Nb2MnO6 (P4_2/mnm): adjusting the strain along [110] under uniaxial stress to set the volume per atom

To find the strain along [110] under uniaxial stress at which Nb2MnO6 (P4_2/mnm) has a volume per atom of 11.35 Å³ (within 0.01 Å³), I ran PBEsol calculations in Quantum ESPRESSO. Only -1.6, -0.8, 0, +0.8 and +1.6 % are available as settings for the runs.

A first calculation at 0 % returns 11.48 Å³. So far the value is too high. The next setting follows from the fact that stretching a crystal usually gives it more volume, which points to -1.6 %. Its result is 11.35 Å³. This is close enough to 11.35 Å³, and the search ends after two runs.